# Finding a crystal with a chosen formation energy among crystals that contain yttrium

Which of 12 crystals that contain yttrium has a formation energy of -2.4726 eV/atom, within 0.1000 eV/atom? We calculate the formation energy with r2SCAN+D3(BJ) in the unnamed plane-wave code, one candidate at a time. Earlier calculations give us a starting point: the mean nearest-neighbour distance of each candidate, shown in the table below.

| candidate | structure | mean nearest-neighbour distance (Å) |
|---|---|---|
| YGa4N5 | C2/m | 2.0587 |
| YSc2InN4 | I4/mmm | 2.3019 |
| LuYIn2O6 | Imm2 | 2.1229 |
| Y3Ti3Al2C2 | P4mm | 2.3469 |
| PaYO4 | I4_1/amd | 2.2971 |
| Y2Bi2Te3S3 | Pm | 2.8001 |
| YAl3O6 | R3 | 1.8978 |
| YBr | P-3m1 | 2.9066 |
| YScGaN3 | P3m1 | 2.2396 |
| YOs4Sb12 | Im-3 | 2.6715 |
| YSiTe3 | P-31m | 2.5920 |
| Y2ScAlO6 | P-6m2 | 2.0064 |

Earlier results show that, for crystals that contain yttrium, the formation energy is mostly higher where the mean nearest-neighbour distance is larger. This is the rule we use to pick candidates. First up is YAl3O6. Its formation energy is -3.4157 eV/atom. We are too low, which points to a crystal with a larger mean nearest-neighbour distance. With 2.1229 Å, LuYIn2O6 fits, and it gives -2.7654 eV/atom. A linear estimate from the last two results suggests a mean nearest-neighbour distance of roughly 2.2243 Å. YScGaN3, with 2.2396 Å, is the nearest candidate left, and its result is -1.4285 eV/atom. Here the search stops. If we follow the rule that guided it and take the results so far into account, the wanted crystal should have a mean nearest-neighbour distance no lower than 2.1229 Å and no higher than 2.2396 Å. No untried candidate lies in that interval. Our closest result was for LuYIn2O6, which gave -2.7654 eV/atom.